**On the pressure required for a given volume per atom of LaTe (rock salt)**

This section seeks the pressure that brings the volume per atom of LaTe (rock salt) to 31.83 Å³ within 0.10 Å³, using a series of MACE-MPA-0 calculations in MACE. The set of settings at which calculations were possible is limited to 0, 1.5, 3 and 4.5 GPa.

Calculated at 0 GPa, the value is 34.09 Å³. The search has so far produced a value that is too high. As pressure lowers the volume per atom, the next run is made at 3 GPa, which returns 32.48 Å³.

Drawing a straight line through the two most recent results suggests about 4.2 GPa. The run is therefore made at 4.5 GPa, the nearest available setting, and yields 31.81 Å³. The result is therefore within the tolerance, and the search concludes.

For reference, the table below lists every run discussed so far, arranged in the order of execution.

| pressure (GPa) | volume per atom (Å³) |
|---|---|
| 0 | 34.09 |
| 3 | 32.48 |
| 4.5 | 31.81 |